The aim is to find the biaxial strain in the (010) plane at which W2MoO9 (Cmmm) has a density of 5.36 g/cm³, to within 0.01 g/cm³. Calculations were performed with vdW-DF-cx using SIESTA 5.4.2. Results exist for the settings -1, 0, +1 and +2 % only. Intermediate settings were not computed.

The run at 0 %, the first of the series, gives 5.55 g/cm³. As stretching a crystal usually lowers its density, and the value obtained so far was too high, the search continued with +1 %. The result was 5.45 g/cm³. A straight line through the last two runs reaches the target at about +1.9 %. The nearest available setting is +2 %, which gives 5.36 g/cm³. This is within the tolerance, and the search ends here.